Which of the crystals of space group Pm has the desired longitudinal speed of sound?

Which of 11 crystals of space group Pm has a longitudinal speed of sound of 7.4 km/s, within 0.1 km/s? To find out, the longitudinal speed of sound is calculated for one candidate at a time with MACE-MPA-0 in MACE 0.3.16.

From earlier calculations, we know the mean nearest-neighbour distance of each candidate. The values are collected in the table below.

```
candidate     mean nearest-neighbour distance (Å)
ZrTiMoN3                                   2.1086
Ta2NbCN2                                   2.0888
Pd3PtSi3Ge                                 2.4603
In4As3P                                    2.6308
Ni3PdSi4                                   2.3174
Nb3Pd4WSi4                                 2.4779
HfV2NiSi4                                  2.3913
Hf2TiTaO8                                  2.0140
ScAl2InN4                                  1.9588
SrHfZnCd3Sb4                               2.9194
Al3Ga2InP6                                 2.3944
```

The choice of candidates is guided by what earlier results show for crystals of space group Pm, namely that those with a larger mean nearest-neighbour distance mostly have a lower longitudinal speed of sound.

Our first calculation is for Ta2NbCN2, and it returns a longitudinal speed of sound of 5.7 km/s.

Being below the target, the result points toward a smaller mean nearest-neighbour distance, so we calculate ScAl2InN4 (1.9588 Å) and find 7.4 km/s.

Because this result meets the target of 7.4 km/s within the tolerance, this crystal is the one the search was after.